Search for the share of B replaced by Al that gives B2SbAs (R3m) the wanted density

Here the question is at what share of B replaced by Al the density of B2SbAs (R3m) comes to 4.65 g/cm³ within 0.08 g/cm³, and it is answered by MACE-MPA-0 calculations run in MACE 0.3.16. Only the settings 0, 25, 50, 87.5 and 100 % were accessible in the calculations.

Starting at 0 %, the calculation yields 5.59 g/cm³.
Here the opening run sat at a limit of the range and came out too high. The search therefore turns to the remaining side, where 25 % gives 5.07 g/cm³.
Joining the last two runs by a straight line gives an estimate of about 45 %, and the closest setting that can be used, 50 %, gives 4.65 g/cm³.
That is close enough to 4.65 g/cm³, and the search concludes after three runs.